The volume per atom of RbLiTa2O6 (R32) was to be brought to 11.92 Å³, within 0.07 Å³, by choosing the pressure. Each run used PBEsol in VASP. Runs were possible only at 0, 5, 10 and 20 GPa.

A first calculation at 0 GPa returned 12.41 Å³. The last value came out too high. As pressure lowers the volume per atom, the appropriate side was clear, and 5 GPa produced 11.95 Å³. As this lay within the tolerance, the search stopped here, having used two runs.